The question was which of 14 crystals that contain gallium has a formation energy of -0.9439 eV/atom, within 0.0300 eV/atom. The formation energy was calculated with PBE in VASP 6.6.1, for one candidate at a time. The table below gives the volume per atom for each candidate, as obtained in earlier calculations.

```
candidate	structure	volume per atom (Å³)
Sc2AlGaB2N6	Cm	10.52
Ga3AlAs4	Pmm2	23.70
Lu3Ga8Co3	Immm	16.80
Ga6Co7Ge2	Fd-3m	12.61
Al2Ga3As5	R3m	23.66
Ga5Sb4As	Imm2	28.72
Al3Ga3Bi2SbAs3	Cm	27.69
AlGa2N3	Cm	11.38
Sc2GaInN4	P1	14.19
Tm2Ga9Fe2Co	Cmcm	15.80
AlGa2As3	I-4m2	23.68
Nb3Ga	Pm-3n	17.35
SrGa3	Cu3Au type	23.25
MgGa6Pd	P4/mmm	18.95
```

Among crystals that contain gallium, earlier results indicate that the formation energy is mostly higher where the volume per atom is larger. This served as a guide in the search.

First, Ga3AlAs4 was calculated, with a result of -0.3819 eV/atom.

The result exceeded the target, and AlGa2N3, whose volume per atom was 11.38 Å³, was chosen for its smaller volume per atom. It gave -0.7754 eV/atom.

To bring the result down, Sc2AlGaB2N6 was taken next, as its volume per atom of 10.52 Å³ is smaller. It gave -0.9372 eV/atom.

This crystal is therefore the one that was looked for, and the search was ended there.